For TiWO4 (I-4m2), the question is which biaxial strain in the (001) plane brings the mean nearest-neighbour distance to 1.9225 Å, within 0.0020 Å. Runs with r2SCAN in the unnamed plane-wave code settle it. Only a discrete set of settings can be examined here, namely -2.25, -1.5, -0.75 and 0 %.

The first run, at 0 %, gives 1.9524 Å. The value so far is too high. Since stretching a crystal usually moves its atoms apart, the next setting lies on the side that corrects this, and it is -1.5 %. It gives 1.9232 Å. The result meets the target of 1.9225 Å within the tolerance, which ends the search after two runs.